Calculations with PBEsol in VASP 6.6.1 locate the biaxial strain in the (010) plane that brings the density of HfSnO4 (P2_1/m) to 8.57 g/cm³, within 0.01 g/cm³. Values exist only at -1, -0.5, 0, +0.5 and +1 %, with no intermediate settings.

Run one, at 0 %, gives 8.67 g/cm³. It is known that stretching a crystal usually lowers its density. As the value obtained so far is too high, +1 % is chosen next and yields 8.57 g/cm³. The target of 8.57 g/cm³ is thus met within the tolerance.